**Crystals that contain scandium with a prescribed transverse speed of sound**

Among 11 crystals that contain scandium, the one sought has a transverse speed of sound of 1.912 km/s, allowing 0.100 km/s. Its transverse speed of sound is obtained candidate by candidate with PBEsol in VASP 6.6.1. Known values of mean atomic mass for all candidates are listed below.

| candidate | structure | mean atomic mass (u) |
|---|---|---|
| ScInN2 | I4_1/amd | 46.95 |
| LiScO2 | R-3m | 20.97 |
| ScAlGa2O6 | R3 | 30.74 |
| ScAuSn | half-Heusler | 120.21 |
| Sc3GaN4 | I4/mmm | 32.58 |
| Y3Sc2InN6 | P-3m1 | 46.29 |
| Sc4GaN5 | I4/m | 31.96 |
| Sc3AuPt2 | P-3m1 | 120.33 |
| ScGaO3 | cubic perovskite | 32.54 |
| Y2Sc3N5 | Immm | 38.27 |
| ScCuS2 | P3m1 | 43.16 |

In earlier results for crystals that contain scandium, crystals whose mean atomic mass is higher mostly had a lower transverse speed of sound. The search follows this rule within the family.

1. For LiScO2, the first candidate, the calculation gives 4.478 km/s.
2. Too high a value calls for a higher mean atomic mass. The candidate ScAuSn, with 120.21 u, is calculated next and gives 2.331 km/s.
3. With the result too high, Sc3AuPt2 is chosen for its higher mean atomic mass of 120.33 u. It returns 1.919 km/s.

This crystal matches the target of 1.912 km/s and is the one that was looked for. The search ends after three runs.